Runs with LAK in VASP 6.6.1 are used to pin down the pressure at which the change in volume per atom of SiGe2C (P3m1) equals -4.2 %, to within 0.5 %. Runs can only be done at 4, 8, 12 and 16 GPa. Nothing in between is available.

Starting at 12 GPa, the result is -11.0 %. The result falls short of the target, but one run alone says nothing about the direction, so 8 GPa is tried next and gives -8.0 %.

A straight line through the last two runs reaches the target at about 2.9 GPa. The nearest setting available is 4 GPa, which gives -4.4 %. Inside the tolerance, so no further runs are needed. Three runs in all.